The biaxial strain in the (010) plane is varied until the maximum zone-centre phonon frequency without LO shift of SiGe (Pmma), calculated with Tersoff in LAMMPS, lies within 2 cm⁻¹ of 494 cm⁻¹. The choice is limited to 0, +1, +2 and +3 %, since runs are possible only there.

The first result, at 0 %, is 511 cm⁻¹. At the first setting, which lies at one end of those available, the value is too high. It follows that the next candidate is +2 %. This run gives 480 cm⁻¹.

By a straight line through the last two points the target lies at about +1.1 %. The run at +1 %, nearest to it, gives 495 cm⁻¹. The result is within the tolerance, and no further run is needed.

The table below lists all runs in the order in which they were made.

\begin{tabular}{lr}
\hline
strain (\%) & max. phonon at Γ, no LO shift (cm⁻¹) \\
\hline
0 & 511 \\
2 & 480 \\
1 & 495 \\
\hline
\end{tabular}